**A search among crystals of four elements for a chosen maximum zone-centre phonon frequency without LO shift**

We looked for a crystal with a maximum zone-centre phonon frequency without LO shift of 201 cm⁻¹, within 20 cm⁻¹, among 15 crystals of four elements. Each candidate was calculated in turn with SevenNet-l3i5 in SevenNet 0.13.0.

The table below lists the mean atomic mass of the candidates, which was known before the search began.

| candidate | structure | mean atomic mass (u) |
|---|---|---|
| LaGa2BiO6 | P4/mmm | 58 |
| ScTaSn2O6 | Pmm2 | 56 |
| Cd5Te2Se2S | R3m | 101 |
| Ba2CoNiSe4 | P4mm | 89 |
| TaAlGe2O6 | P4/mmm | 45 |
| Fe3NiPtRu | P4mm | 87 |
| Sn8Te3Se3S2 | Pmm2 | 102 |
| Zr2HfVN2 | Amm2 | 73 |
| Ca2SnTeO6 | C2/m | 42 |
| Mg3Zn2CdO6 | P3m1 | 34 |
| Sr2NbRuO6 | P4/mmm | 47 |
| Ge6TeSe2S3 | P4/mmm | 68 |
| Al2In2Sb3As | Pmm2 | 90 |
| HfV2CN2 | P3m1 | 53 |
| Mg4ZrSiO8 | C2/m | 25 |

In choosing among the candidates, use was made of earlier results for crystals of four elements: those with a higher mean atomic mass had mostly shown a lower maximum zone-centre phonon frequency without LO shift.

1. The search began with Ca2SnTeO6, which gave 620 cm⁻¹.
2. Too high a value led to Ba2CoNiSe4, whose mean atomic mass of 89 u was higher. The calculation gave 227 cm⁻¹.
3. By a linear estimate through the last two results, the target lay at a mean atomic mass of about 92 u. Of those not yet calculated, Al2In2Sb3As, at 90 u, came closest. It gave 290 cm⁻¹.
4. The result for Al2In2Sb3As moved away from the target, against the rule of thumb, so the mean atomic mass was not all that counted. The search went on. Since the result was too high, the search moved to Cd5Te2Se2S, a crystal with a higher mean atomic mass of 101 u. Its value was 252 cm⁻¹.
5. As the value was above the target, Sn8Te3Se3S2 was calculated next, having a higher mean atomic mass, 102 u. It gave 216 cm⁻¹.

This result met the target of 201 cm⁻¹ within the tolerance, so the crystal sought had been identified after five runs.